### Finding the biaxial strain in the (001) plane that gives Pb6Te3SeS2 (Pmmm) a target volume per atom

We looked for the biaxial strain in the (001) plane that brings the volume per atom of Pb6Te3SeS2 (Pmmm) to 30.8 Å³ (tolerance 0.1 Å³), calculating with PBEsol in the unnamed plane-wave code. We can carry out calculations at -1.5, -0.75, 0, +0.75 and +1.5 %, and at no other settings.

The first run, at 0 %, gives 30.2 Å³.

The current value is too low. As stretching a crystal usually gives it more volume, +1.5 % is the sensible next step, and it gives 30.8 Å³.

Close enough to 30.8 Å³, so the search is complete.